### Selecting among films that contain oxygen a crystal with a chosen ionisation energy

In this example we ask which of 13 films that contain oxygen has an ionisation energy of 3.70 eV, within 0.10 eV. The ionisation energy is calculated for one candidate at a time, using PBEsol in VASP. Earlier calculations have already given the mean nearest-neighbour distance of every candidate. These values are collected in the following table.

| candidate | crystal structure | film | mean nearest-neighbour distance (Å) |
|---|---|---|---|
| ZrO2(010) | P2_1/c | 7.8 Å | 2.018 |
| CsClO3(11-20) | R3m | 9.5 Å | 1.827 |
| ZnSi2SnO6(001) | C2/c | 10.2 Å | 1.697 |
| AlInCu2O4(11-20) | P-3m1 | 6.1 Å | 1.851 |
| ZrHfO4(001) | P2_1 | 15.6 Å | 2.047 |
| Li2O(111) | – | 13 Å, Li at the surface | 1.980 |
| LaCuSeO(100) | P4/nmm | 8.0 Å | 2.322 |
| Mg5ZnO6(010) | Cmmm | 12.7 Å | 2.098 |
| Al2O3(0001) | R-3c | 10.8 Å | 1.808 |
| SnSiO4(100) | Pmn2_1 | 7.4 Å | 1.825 |
| Li2GeO3(110) | Cmc2_1 | 4.8 Å | 1.772 |
| MgZnCdO3(11-20) | P3m1 | 6.6 Å | 1.945 |
| HfGeO4(100) | Cmmm | 9.8 Å | 1.903 |

Earlier results for films that contain oxygen show that those with a larger mean nearest-neighbour distance mostly have a lower ionisation energy. We use this trend to guide our choice.

1. We begin with Al2O3(0001). Its ionisation energy comes out as 6.57 eV.
2. The result lies above the target. We therefore turn to ZrHfO4(001), which has a larger mean nearest-neighbour distance of 2.047 Å, and obtain 4.53 eV.
3. Assuming a straight line through the two most recent points, the target should correspond to a mean nearest-neighbour distance of about 2.144 Å. We therefore calculate Mg5ZnO6(010), whose mean nearest-neighbour distance of 2.098 Å is closest, and obtain 4.36 eV.
4. The last two results define a straight line, which reaches the target at a mean nearest-neighbour distance of approximately 2.296 Å. The remaining candidate nearest to this is LaCuSeO(100), with 2.322 Å, and it gives 3.69 eV.

With this result we have found the crystal we were looking for, and no further candidates need to be examined.